## Searching crystals of space group Fmm2 for a given maximum zone-centre phonon frequency without LO shift

The search covers 9 crystals of space group Fmm2, looking for a maximum zone-centre phonon frequency without LO shift of 273 cm⁻¹ give or take 10 cm⁻¹. Each candidate is calculated in turn, with PET-MAD-S 1.6 in UPET.

The mean nearest-neighbour distance of every candidate is already known from earlier calculations. The values are these.

<table>
<tr><th>candidate</th><th>mean nearest-neighbour distance (Å)</th></tr>
<tr><td>WMo3N4</td><td>2.168</td></tr>
<tr><td>ZrHfTa2Si2</td><td>2.661</td></tr>
<tr><td>Cu12Sn3Sb</td><td>2.615</td></tr>
<tr><td>Cs2PtBr3F3</td><td>2.465</td></tr>
<tr><td>W2MoSi5Ge</td><td>2.589</td></tr>
<tr><td>TaWMoSi6</td><td>2.605</td></tr>
<tr><td>V3GeTe5Se</td><td>2.714</td></tr>
<tr><td>ZnRh2Ge3</td><td>2.568</td></tr>
<tr><td>ZrTa2NbSi2</td><td>2.632</td></tr>
</table>

Among crystals of space group Fmm2, a larger mean nearest-neighbour distance has mostly gone with a lower maximum zone-centre phonon frequency without LO shift in earlier results. The search uses this as a guide, within crystals of space group Fmm2. Starting with ZrHfTa2Si2, the result is 375 cm⁻¹. That is too high, so next comes a crystal with a larger mean nearest-neighbour distance: V3GeTe5Se, at 2.714 Å. It gives 271 cm⁻¹. This is the crystal in question, and the search ends.